For InTe (rock salt), the pressure is varied until the Fermi velocity reaches 9.84 ×10⁵ m/s, within 0.03 ×10⁵ m/s. Each value comes from WC in FLEUR. The crystal structures were relaxed beforehand with r2SCAN. Only the settings 0, 0.5, 1 and 2 GPa are available for runs.

Starting at 0 GPa, the result is 9.61 ×10⁵ m/s. Since the first run already sat at the end of the range and fell short of the target, only settings on one side are left. Next is 1 GPa: 9.90 ×10⁵ m/s.

The target is bracketed by 0 GPa and 1 GPa. Running at 0.5 GPa yields 9.76 ×10⁵ m/s. The search ends without a match. The target of 9.84 ×10⁵ m/s falls between the results of the neighbouring settings 0.5 GPa and 1 GPa, and both miss it by more than the tolerance. 1 GPa comes closest, at 9.90 ×10⁵ m/s. Linear interpolation puts the target near 0.79 GPa.

All runs from this page are collected below in the order they were carried out.

```
pressure (GPa),mean Fermi velocity (×10⁵ m/s)
0,9.61
1,9.90
0.5,9.76
```